I used MS2 in VASP to find which of 11 crystals of space group R-3m that contain nitrogen reaches a band gap of 1.788 eV. The tolerance was 0.070 eV, and each run covered one candidate. The crystal structures had been relaxed beforehand with PBEsol, a different method from the one used here.

Each candidate's mean atomic mass is already available. I list them below.

| candidate | mean atomic mass (u) |
|---|---|
| GaBiN2 | 77 |
| YGaN2 | 47 |
| ScAlN2 | 25 |
| Y2AlIn2N5 | 50 |
| Y2GaIn2N5 | 55 |
| ScGaN2 | 36 |
| GaAlN2 | 31 |
| Hf5CN4 | 96 |
| Hf3V2N5 | 71 |
| Zr2HfTi2N5 | 53 |
| Nb2CN | 53 |

I went by a trend seen in earlier results for crystals of space group R-3m that contain nitrogen. Those with a higher mean atomic mass mostly have a smaller band gap.

Y2GaIn2N5 came first. Its band gap is 1.389 eV.

This falls short. YGaN2 has a lower mean atomic mass, 47 u, so I tried it next. It gives 1.791 eV.

This is the one. The search among the crystals stops here.